# Adjusting biaxial strain in the (110) plane to reach a target in-plane stress in CdTe (zinc blende)

Target for this search: an in-plane stress of 0.6 GPa for CdTe (zinc blende), within 0.1 GPa, set by choosing the biaxial strain in the (110) plane. The runs are done with TPSS in VASP 6.6.1. For now, the runs are limited to the settings -1, -0.5, +0.5 and +1 %.

Starting at +0.5 %, the calculation gives 0.3 GPa.

At present the value is too low. Physics tells us that more stretching needs more tensile stress, so +1 % comes next. Its result is 0.6 GPa.

Here the result falls within the tolerance around the target 0.6 GPa, and the search ends.